The task is to find the biaxial strain in the (010) plane at which FeCoNiPt (Pmmm) has a volume per atom of 11.786 Å³, within 0.008 Å³. The runs use EAM in LAMMPS. The set of possible settings is fixed. It consists of -1.6, -0.8, 0, +0.8 and +1.6 %.

The search begins at 0 %, with a result of 11.729 Å³.

Because stretching a crystal usually gives it more volume and the current value is too low, the next setting to try is +0.8 %. This yields 11.762 Å³.

The last two runs define a straight line. It hits the target near +1.38 %. The run at +1.6 %, the nearest setting, gives 11.784 Å³.

That meets the tolerance, and the search stops after three runs.